## What biaxial strain in the (001) plane gives ReMoO6 (P4/mmm) the volume per atom we want?

We want the biaxial strain in the (001) plane at which ReMoO6 (P4/mmm) has a volume per atom of 12.972 Å³, to within 0.050 Å³, and we find it with PBEsol calculations in VASP 6.6.1. Runs are possible at -2, -1, 0, +1 and +2 %, and at no other settings.

At -1 %, the first calculation comes out at 13.231 Å³. Physics gives a clear hint here, since stretching a crystal usually gives it more volume. As the value so far is too high, the next step is -2 %, which yields 12.988 Å³. With this result inside the tolerance, the search is complete after two runs.